At which strain along [0001] under uniaxial stress does the Fermi velocity of ScTe (NiAs type) reach 3.50 ×10⁵ m/s, within 0.01 ×10⁵ m/s? Calculations with PBE in Elk 10.4.9 answer this. Geometries come from a prior relaxation with PBEsol. The accessible settings are limited to -2.4, -1.2, 0, +1.2 and +2.4 %.

The search begins at +1.2 %, giving 3.39 ×10⁵ m/s.

Since the result is too low and the direction is not yet known, a second run at -1.2 % follows, giving 3.50 ×10⁵ m/s.

The target 3.50 ×10⁵ m/s is met within the tolerance, which ends the search after two runs.